Setting the strain along [001] under uniaxial stress to reach a target density in NiPt3Si2Ge2 (Pm)

The aim was a density of 11.717 g/cm³ for NiPt3Si2Ge2 (Pm), within 0.009 g/cm³, by varying the strain along [001] under uniaxial stress. Calculations used r2SCAN in VASP 6.6.1. Only -2.4, -1.2, 0, +1.2 and +2.4 % are available as settings for the runs.

The first run, at 0 %, gives 11.668 g/cm³. It is known that stretching a crystal usually lowers its density. The result so far was too low, so the next setting was -2.4 %. This gave 11.758 g/cm³. The linear estimate is -1.3 %. The nearest setting we can use is -1.2 %. It gives 11.713 g/cm³. The target was 11.717 g/cm³, and this result is within the tolerance. The search ended after three runs.